The question for TiSnS4 (P3m1) is at which biaxial strain in the (0001) plane its strain normal to the plane reaches 1.16 %, within 0.10 %. We answer it with PBE+D3(BJ) calculations in GPAW. We can run the calculations at -2, -1, +1 and +2 % and at no other settings.

Our first run is at +1 %. It comes out at −0.60 %.

So far the result is too low. We know that a crystal that is stretched in a plane usually gets thinner across it, so that points to −2 % as the next setting. It gives 1.13 %. That is inside the tolerance, so the search stops here after two runs.